Among 11 crystals that contain silicon, we want one whose band gap is 1.287 eV, within 0.200 eV. The band gap comes from WC calculations in GPAW, one crystal at a time.

Here is the mean nearest-neighbour distance for each candidate, taken from earlier calculations.

```
candidate  structure  mean nearest-neighbour distance (Å)
SiO2        P4_12_12                               1.6280
Si3Ge            R3m                               2.3651
HfSi5N8        F-43m                               1.8639
SiGe6O8        F-43m                               1.8354
SrSi2         P4_132                               2.6678
LiAgSi2B2      P-3m1                               2.2377
Cu2SiS3       Cmc2_1                               2.1734
AlSi2           R-3m                               2.5090
Si3Ge           P3m1                               2.3697
Si3N4          I-43d                               1.7520
Re3Si          Pm-3n                               2.4914
```

Among crystals that contain silicon, the band gap is mostly smaller where the mean nearest-neighbour distance is larger. This is known from earlier results. We choose candidates with it in mind.

1. Candidate 1 is LiAgSi2B2. We get a band gap of 0.000 eV.
2. This falls short. We try HfSi5N8, with a smaller mean nearest-neighbour distance of 1.8639 Å. It gives 3.140 eV.
3. From the last two points, a straight line suggests a mean nearest-neighbour distance near 2.0845 Å. We take Cu2SiS3, which has 2.1734 Å. The result is 1.213 eV.

So this crystal is the one we wanted. We stop.